**Search among films with (10-10) faces for a given surface energy**

Target: a surface energy of 3.686 J/m² within 0.100 J/m², among 13 films with (10-10) faces. Each candidate is calculated in turn with PET-OMAD-S in UPET. Earlier calculations give the mean nearest-neighbour distance of each candidate:

| candidate | crystal structure | film | mean nearest-neighbour distance (Å) |
|---|---|---|---|
| TaNb2C3(10-10) | P-3m1 | 10.9 Å | 2.1197 |
| ZnS(10-10) | P6_3mc | 11.1 Å | 2.2389 |
| Hf2S(10-10) | P6_3/mmc | 11.7 Å | 2.5489 |
| TaNbC2(10-10) | R-3m | 3.7 Å | 2.0867 |
| Al2Ga3InSb6(10-10) | P31m | 19.7 Å | 2.6546 |
| Hf2TiC3(10-10) | P-3m1 | 5.5 Å | 2.0782 |
| Pd2Ge(10-10) | P-62m | 17.3 Å | 2.5025 |
| MgAl(10-10) | R-3m | 9.6 Å | 2.8508 |
| PdPtSi(10-10) | P-62m | 11.1 Å | 2.4163 |
| Ti3Ta3Cu2Ru4(10-10) | P-3m1 | 11.4 Å | 2.5621 |
| ZrN(10-10) | NiAs type | 8.3 Å | 2.2378 |
| GaSb(10-10) | wurtzite | 15.2 Å | 2.6231 |
| ZrHfC2(10-10) | R-3m | 5.7 Å | 2.1334 |

The search is guided by earlier results for films with (10-10) faces: where the mean nearest-neighbour distance is larger, the surface energy is mostly lower. Al2Ga3InSb6(10-10) first. Its surface energy comes out as 0.496 J/m². Since the target is undershot, the next candidate is TaNbC2(10-10), whose mean nearest-neighbour distance is smaller at 2.0867 Å, and it returns 2.955 J/m². Below the target, so a smaller mean nearest-neighbour distance is tried next. Hf2TiC3(10-10), at 2.0782 Å, gives 3.752 J/m². Match found after three runs: this crystal meets 3.686 J/m² within tolerance.